We determine at what share of Ge replaced by Si the Debye temperature of GeO2 (rutile) comes to 730.02 K within a tolerance of 20.00 K. The calculations are carried out with PBEsol in VASP 6.6.1. Runs are available at 0, 25, 50, 75 and 100 % and at no other setting.

At 100 %, the starting point of the search, the result is 1170.28 K. With the first run placed at the outermost setting and its result above the target, every remaining candidate lies on one side. The next step is 50 %, and it gives 894.22 K. Fitting a straight line to the last two results suggests a setting of about 20 %. The run at 25 %, which is closest to this estimate, gives 803.48 K. The linear estimate from the last two runs places the target at roughly 5 %, so the next run is made at 0 %, the nearest setting available. It gives 727.66 K. The result therefore agrees with the target of 730.02 K within the tolerance, and no further runs are needed.